## Target formation energy among crystals that contain scandium

To identify which of 13 crystals that contain scandium has a formation energy of -2.5677 eV/atom, within 0.1000 eV/atom, candidates are calculated singly with MACE-MPA-0 in MACE 0.3.16.

Values of mean nearest-neighbour distance for all candidates are available from previous calculations:

| candidate | mean nearest-neighbour distance (Å) |
|---|---|
| LaYSc2O6 (R3) | 2.1629 |
| RbMgScN2 (P-4m2) | 2.3428 |
| YScTi2O6 (P-3m1) | 2.0394 |
| YSc3In2P2N4 (C2/m) | 2.2959 |
| Lu2ScAlO6 (C2/m) | 1.9895 |
| SrScFe4Ge4 (C2/m) | 2.4908 |
| Sc2Al4FeGe2 (I4/mmm) | 2.5688 |
| LuSc2AlO6 (P-6m2) | 2.0201 |
| YScAl2O6 (P-3m1) | 1.9361 |
| Sc2GeSnO6 (R3) | 2.1053 |
| ScTaZnRe (F-43m) | 2.7702 |
| KScHf2O6 (Amm2) | 2.0991 |
| RbScTiO4 (I4mm) | 2.1242 |

In earlier results for crystals that contain scandium, the formation energy is mostly higher when the mean nearest-neighbour distance is larger. This relation is used to select the next candidate.

The calculation for ScTaZnRe, chosen first, gives a formation energy of -0.1723 eV/atom. This is above the target, so the next candidate has a smaller mean nearest-neighbour distance: YSc3In2P2N4, with a mean nearest-neighbour distance of 2.2959 Å. It gives -0.9061 eV/atom. The result is too high. The next candidate, Lu2ScAlO6, has a smaller mean nearest-neighbour distance (1.9895 Å) and gives -3.5465 eV/atom. A straight line through the last two results puts the target at a mean nearest-neighbour distance of about 2.1031 Å. Of the remaining candidates, Sc2GeSnO6 comes nearest (2.1053 Å) and gives -2.5031 eV/atom. The result agrees with the target of -2.5677 eV/atom within the tolerance. The search ends with this crystal.